Which of 8 crystals of space group P4/mmm that contain platinum has a transverse speed of sound of 2.58 km/s, within 0.03 km/s? To find out, we run EAM calculations in LAMMPS, one candidate per run.

The table below lists the volume per atom of each candidate, known from earlier calculations.

\begin{tabular}{lr}
\hline
candidate & volume per atom (Å³) \\
\hline
Fe3Pd2Pt & 13.16 \\
Fe5Ni2Pt3 & 12.14 \\
Co2Ni9Pt & 11.10 \\
NiCu2Pt & 11.69 \\
TiAgPt2 & 15.75 \\
CoNi2Pt3 & 12.70 \\
Co9Ni2Pt & 11.33 \\
NiCu6Pt & 11.63 \\
\hline
\end{tabular}

We can lean on earlier results here. For crystals of space group P4/mmm that contain platinum, a larger volume per atom mostly comes with a lower transverse speed of sound.

1. First up is Fe3Pd2Pt, at 2.16 km/s.
2. Below the target. Next is Co9Ni2Pt, whose volume per atom is smaller at 11.33 Å³, giving 2.45 km/s.
3. This undershoots. The search turns to Co2Ni9Pt, whose volume per atom is smaller at 11.10 Å³. The result is 2.70 km/s.

Between 11.10 Å³ and 11.33 Å³: that's the volume per atom the wanted crystal should have, judging by the results and the rule we followed. Unfortunately, none of the untried candidates has a volume per atom in that interval, so there's nothing left to pick. Of the three runs we made, the one that got nearest was for Co2Ni9Pt, at 2.70 km/s.